### Choice of a crystal among films that contain thorium by density of states near the Fermi level

Of 12 films that contain thorium, one is sought whose density of states near the Fermi level comes to 1.0 states/eV per atom, within 0.1 states/eV per atom. Each candidate is calculated in turn with PBEsol in the unnamed plane-wave code. The following table lists the mean nearest-neighbour distance for every candidate, taken from earlier calculations.

| candidate | crystal structure | film | mean nearest-neighbour distance (Å) |
|---|---|---|---|
| ThMn2Ge2(100) | I4/mmm | 6.0 Å | 2.5006 |
| ThRu2B2(001) | Fddd | 7.5 Å | 2.1700 |
| Th2Al(101) | I4/mcm | 11.2 Å | 3.0290 |
| Th3In4Hg2(11-20) | – | 7 Å, In at the surface | 3.0158 |
| Th3Ge2(101) | P4/mbm | 5.5 Å | 2.8465 |
| Th2ZnCu3(10-11) | – | 10 Å, Zn at the surface | 2.6406 |
| ThNi2P2(100) | P4/nmm | 8.1 Å | 2.3590 |
| Th2Cu3Au(10-11) | – | 10 Å, Au at the surface | 2.6498 |
| ThGe2(100) | Cmmm | 8.0 Å | 2.7486 |
| Th2Ga(101) | I4/mcm | 9.1 Å | 3.0161 |
| ThCd3(0001) | – | 10 Å, Cd at the surface | 3.0309 |
| Th3Si2(101) | P4/mbm | 5.4 Å | 2.7461 |

For films that contain thorium, earlier results link a larger mean nearest-neighbour distance to a higher density of states near the Fermi level in most cases. The choice of the next candidate follows this trend.

The search starts with Th2ZnCu3(10-11), which gives 0.8 states/eV per atom. Since the value lies below the target, ThGe2(100) is chosen next for its larger mean nearest-neighbour distance of 2.7486 Å. It yields 0.8 states/eV per atom. Too low, so the search moves to a larger mean nearest-neighbour distance. The choice is Th3In4Hg2(11-20), with 3.0158 Å, which gives 1.1 states/eV per atom. The result lies within the tolerance, so this crystal is the one sought. The search took three runs.